Searching crystals of space group P-6m2 that contain bromine for a wanted electronic permittivity

This entry follows a search through 10 crystals of space group P-6m2 that contain bromine for an electronic permittivity of 3.360, within 0.040. Each candidate is calculated in turn with PBEsol, using VASP 6.6.1.

Earlier calculations have already provided the band gap for all candidates. They are:

| candidate | band gap (eV) |
|---|---|
| Na3BrCl2 | 3.846 |
| Cs2Mg2I3Br3 | 3.485 |
| CsRbZn2Br6 | 3.133 |
| Ca2BrCl3 | 4.033 |
| Cs3BrCl2 | 4.459 |
| Rb2Mg2I3Br3 | 3.250 |
| K3IBr2 | 3.461 |
| Tl3IBr2 | 1.607 |
| CsRbMg2I3Br3 | 3.342 |
| Mg2BrCl3 | 2.857 |

For crystals of space group P-6m2 that contain bromine, earlier results point to a rule: a larger band gap usually means a lower electronic permittivity. That guides the choice of candidates. First up is Na3BrCl2. Its electronic permittivity comes out at 2.694. Since that is too low, we pick Rb2Mg2I3Br3, whose band gap is smaller at 3.250 eV. Its result is 3.361. This is the crystal the search was after, found after two runs.